Hf (hcp): setting the lattice parameter c by share of Hf replaced by Ti

We look for the share of Hf replaced by Ti that brings the lattice parameter c of Hf (hcp) to 4.967 Å (tolerance 0.020 Å), calculating with PBE in Quantum ESPRESSO. Runs are only possible at the settings 0, 25, 50, 75 and 100 %.

The search begins at 50 %, with a result of 4.880 Å. The value is too low. With a single point the direction is unclear, so we try 0 %, which gives 5.068 Å.

A straight line through the last two runs reaches the target at about 27 %. The nearest available setting is 25 %, which gives 4.966 Å. This meets the target of 4.967 Å within tolerance, and the search ends after three runs in total.